### Finding the strain along [1-100] under uniaxial stress at which BiSb3Te5Se (R3m) reaches a set transverse strain

Question: at which strain along [1-100] under uniaxial stress does the transverse strain of BiSb3Te5Se (R3m) reach 1.0 %, within 0.1 %? I answer it with PBE+D3(BJ) calculations in the unnamed plane-wave code. The settings available to me are -3, -1.5, +1.5 and +3 %, and no others.

Starting point: +3 %, giving -1.0 %. The last result is too low, and a crystal that is stretched in one direction usually shrinks across it. I therefore chose +1.5 % as the next setting. Result: -0.5 %. From a straight line through the last two runs the target should lie at about -3.0 %. At -3 %, the closest I can use, I get 1.0 %. That is within the tolerance, so I stop here after three runs.

The table below gives every run in the order it was made.

```
strain (%)  transverse strain (%)
3                            -1.0
1.5                          -0.5
-3                            1.0
```